At which biaxial strain in the (001) plane does Ga2AsP (Cm) reach a band gap of 0.722 eV, within 0.040 eV? We answer this with HSE06@PBE calculations in GPAW 26.7.0. Structural relaxation was done separately, with PBE. The available settings are 0, +1.5, +3 and +4.5 %, and runs are limited to these.

The first run, at 0 %, gives 1.592 eV. Since the opening run used a limiting setting and its value was too high, only one side is left to try. Running +1.5 % next gives 1.353 eV. Next, a linear estimate: about +5.5 %. The nearest available setting is +4.5 %, and it gives 0.742 eV. That is close enough to the target of 0.722 eV, and the search stops here.